# Adjustment of the share of Co replaced by Ru for a chosen density of states near the Fermi level of Co (fcc)

Calculations with GPAW 26.7.0 at the PBE level were used to find the share of Co replaced by Ru for which the density of states near the Fermi level of Co (fcc) lies within 0.01 states/eV per atom of 1.17 states/eV per atom. Only a fixed set of settings could be run, namely 0, 3.7, 6.25 and 12.5 %.

A first run at 3.7 % resulted in 1.23 states/eV per atom. The value was too high. Since one run alone does not indicate the direction, a second run followed at 6.25 %, giving 1.30 states/eV per atom.

According to a linear estimate, the target lies at about 1.5 %. The run at 0 %, as close to this as the settings allow, gave 1.17 states/eV per atom. With this value inside the tolerance, I ended the search, having made three runs.